We look for the share of Mo replaced by W that gives Mo (bcc) a density of states near the Fermi level of 0.516 states/eV per atom, to within 0.008 states/eV per atom, using PBE in SIESTA. The setup allows runs at 0, 25, 50, 75 and 100 % and at no other settings.

The run at 50 % gives 0.533 states/eV per atom. The result lies above the target. To find out which way to go, we run at 25 % and get 0.593 states/eV per atom.

After a step the wrong way, we try the other side at 100 %, which gives 0.480 states/eV per atom. The linear estimate from the last two runs points to 76 %. We run at 75 %, the closest setting we have, and get 0.514 states/eV per atom. This meets the target of 0.516 states/eV per atom, so no further runs are needed.